The aim was to find, among 12 crystals of space group P6/mmm, a crystal with a shear modulus of 75.06 GPa within 2.00 GPa. Calculations used MACE-MPA-0 in MACE, one candidate after another.

Earlier calculations provide the mean nearest-neighbour distance for all candidates. The table lists them.

```
candidate  mean nearest-neighbour distance (Å)
ScRe6Ge6                                  2.60
Al2Mo                                     2.59
NbCo6Ge6                                  2.44
ScFe5                                     2.49
TaCo6Ge6                                  2.43
YSc3B8                                    2.05
NbRh6Ge6                                  2.53
LaRu3As2                                  2.63
NbIr6Ge6                                  2.56
Sc                                        3.04
KGa9Co2                                   2.55
CdCo6Ge6                                  2.45
```

Earlier results for crystals of space group P6/mmm show that those with a larger mean nearest-neighbour distance mostly have a lower shear modulus. We used this to guide the choice.

For ScRe6Ge6, the first candidate, the shear modulus is 53.38 GPa. The value is too low. The next candidate, CdCo6Ge6, has a smaller mean nearest-neighbour distance of 2.45 Å and gives 58.32 GPa. The result falls short of the target. TaCo6Ge6, with its smaller mean nearest-neighbour distance of 2.43 Å, gives 81.03 GPa. The value is too high. The next candidate, NbCo6Ge6, has a larger mean nearest-neighbour distance of 2.44 Å and gives 77.04 GPa. It is therefore the crystal we were looking for. The search took four runs.